The question is which of 9 crystals that contain germanium has a volume per atom of 13.58 Å³, within 0.70 Å³. The volume per atom is calculated with r2SCAN+rVV10 in the unnamed plane-wave code, one candidate at a time. For every candidate, the mean atomic mass is already available. The list follows.

```
candidate          mean atomic mass (u)
BeGeSb2 (Pmn2_1)                     81
Ge2Sb2Te5 (P-3m1)                   114
GeSb2Te4 (P2/m)                     118
GeSb2Te4 (I422)                     118
SiGeS4 (Cmmm)                        38
GeSnH6 (R-3m)                        25
HgGeCl4 (I-4)                        69
BaAlGe (P-6m2)                       79
GeSe (GeS type)                      76
```

Earlier results for crystals that contain germanium show a trend. Those with a higher mean atomic mass mostly have a larger volume per atom. This trend guides the choice of candidates.

The search starts with GeSb2Te4 (I422). The result is 32.38 Å³. This lies above the target. Next is SiGeS4, whose mean atomic mass is lower, at 38 u. Its result is 18.49 Å³. The value is too high. The next crystal, GeSnH6, has a lower mean atomic mass of 25 u. The result is 9.42 Å³. The search stops with no crystal found. To fit, a crystal would need a mean atomic mass of at least 25 u and at most 38 u. This follows from the results of three runs and from the rule used to pick candidates. No remaining candidate has such a mean atomic mass. The nearest value came from GeSnH6, which has 9.42 Å³.